For AlAgS2 (P3m1), we seek the share of S replaced by Se at which the gap between filled and empty levels comes to 1.789 eV within 0.030 eV, using PBEsol calculations in the unnamed plane-wave code. Calculations are available only at 0, 5.56, 12.5 and 25 %, so the answer must be chosen from these settings.

Starting at 12.5 % gives 1.523 eV. With the value below the target and no slope available from one run, a second run is made at 5.56 %, giving 1.685 eV.

A linear estimate from the last two results puts the target at about 1.1 %, so the run is made at 0 %, the closest setting available, and gives 1.782 eV. The result is within the tolerance, which ends the search after three runs.

All runs discussed so far are collected in the following table in chronological order.

```
share replaced (%)  gap between filled and empty levels (eV)
12.5                                                   1.523
5.56                                                   1.685
0                                                      1.782
```